Using PBE+U in VASP, we calculated the net spin moment per atom outside the frozen 4f shells for one candidate at a time in order to find which of 13 crystals of three elements reaches 3.6 μB within 0.1 μB.

The volume per atom of each candidate, as obtained in earlier calculations, appears in the table below.

```
candidate	structure	volume per atom (Å³)
Nd8GdIr6	R-3	25.8
TmMnO3	P6_3cm	12.4
Gd2ErNi	Pnma	26.5
GdEr4Al15	R-3m	19.2
Eu5Dy5Ge6	Amm2	28.2
Sm2Gd3Si10	P6/mmm	19.8
Er2Mn2O7	Fd-3m	11.2
Gd3Tb2Hg3	P6_3/mcm	29.0
Gd2Dy2B5	Pbam	18.7
Tb2NiO4	Cmce	12.5
Eu2TbOs	Pnma	30.9
EuDy2S4	Pnma	24.5
Nd2EuSe4	I-42d	26.3
```

In previous work on crystals of three elements, crystals with a larger volume per atom were found for the most part to have a larger net spin moment per atom outside the frozen 4f shells. This observation informed the order in which candidates were examined. The initial candidate was Gd2Dy2B5, whose net spin moment per atom outside the frozen 4f shells came out at 0.0 μB. Since the value was too low, Gd3Tb2Hg3 was calculated next, its volume per atom of 29.0 Å³ being larger. The result was 3.1 μB. Joining the last two results by a straight line gives a volume per atom of approximately 30.7 Å³ for the target. The candidate nearest to this, Eu2TbOs (30.9 Å³), returned 3.6 μB. This crystal thus satisfies the target of 3.6 μB and concludes the search.